Calculations with PBE in VASP locate the share of Cd replaced by Zn that brings the volume per atom of Cd4Te2SeS (Pmm2) to 30.146 Å³, within 0.300 Å³. Values exist only at 0, 25, 50, 75 and 100 %, with no intermediate settings.

Initially, at 100 %, the value is 25.547 Å³. With the first run at the end of the range already too low, the remaining candidates lie on one side. Of these, 50 % comes next and gives 28.587 Å³.

A straight line through the last two runs reaches the target at about 24 %, and the nearest available setting, 25 %, gives 30.245 Å³. This is within the tolerance of the target, and the search ends.